## Search over pressure for a set mean nearest-neighbour distance in LiInO (P4_222)

Target: a mean nearest-neighbour distance of 1.90 Å for LiInO (P4_222), within 0.01 Å. The setting varied is pressure, and each run uses PBE in SIESTA. No settings other than 0, 2, 4, 6 and 8 GPa are available for calculation.

The first run, at 0 GPa, gives 1.99 Å.

So far the value is too high. It is known that pressure usually brings the atoms closer together. Accordingly, 2 GPa is tried next and gives 1.96 Å.

From the last two runs, a linear estimate places the target at roughly 6.0 GPa. The run at 6 GPa, the nearest setting, yields 1.92 Å.

A linear estimate from the last two runs puts the target near 8.0 GPa. The closest setting available, 8 GPa, gives 1.90 Å.

The result is close enough to the target, and no further runs are needed.